# On locating a prescribed elastic constant C44 among crystals of space group Fm-3m

An elastic constant C44 of 22.0 GPa, within 2.0 GPa, is to be found among 10 crystals of space group Fm-3m. Calculations with PET-MAD-S 1.6 in UPET are carried out for one candidate at a time.

Earlier calculations provide the volume per atom for every candidate. These values are collected in the following table.

<table>
<tr><th>candidate</th><th>volume per atom (Å³)</th></tr>
<tr><td>Cs2CdHgCl6</td><td>29.650</td></tr>
<tr><td>Ba2YTaO6</td><td>15.120</td></tr>
<tr><td>Nb3Al</td><td>17.465</td></tr>
<tr><td>Ba2MgWSe6</td><td>26.533</td></tr>
<tr><td>Cs2NaYCl6</td><td>31.010</td></tr>
<tr><td>Ba2TaBiO6</td><td>15.886</td></tr>
<tr><td>LuYCl6</td><td>35.661</td></tr>
<tr><td>Cs2CdPbH6</td><td>17.400</td></tr>
<tr><td>AlIr7</td><td>14.103</td></tr>
<tr><td>Nb3W</td><td>17.558</td></tr>
</table>

Among crystals of space group Fm-3m, earlier results indicate that the elastic constant C44 is mostly lower where the volume per atom is larger. The candidates are selected with this in mind.

1. The calculation is first performed for Nb3Al, yielding an elastic constant C44 of 45.6 GPa.
2. This result is too high, so a crystal with a larger volume per atom is taken next: Nb3W, with a volume per atom of 17.558 Å³. It gives 29.8 GPa.
3. To lower the result, a crystal with a larger volume per atom is required, and Ba2MgWSe6, with 26.533 Å³, is selected. It gives 22.7 GPa.

This crystal is therefore the one that was sought, and the search ends.